For Na4Br3Cl (Pm-3m), we want the pressure that gives a lattice parameter a of 5.819 Å within 0.007 Å. Calculations with PBEsol in Quantum ESPRESSO 7.5 settle this. The set of possible settings is limited to 0, 0.5, 1, 1.5 and 2 GPa.

The first run, at 1 GPa, gives 5.782 Å. The current result is too low. We know that pressure usually shortens the lattice parameters, so we move to 0.5 GPa, and the value there is 5.820 Å. That is close enough to the target of 5.819 Å, and the search stops.